The question here is what biaxial strain in the (010) plane brings the volume per atom of WMo3S8 (Imm2) to 16.885 Å³, within 0.030 Å³. Runs with PBE+D3(BJ) in VASP 6.6.1 are used to find it. Within this data set, results can only be looked up at -2.25, -1.5, -0.75 and 0 %.

A first run is made at 0 %. It gives 17.302 Å³. Because stretching a crystal usually gives it more volume, a value that is too high tells us which side to search next. The next setting is −1.5 %, with a result of 16.875 Å³. Since this falls within the tolerance, the search is complete.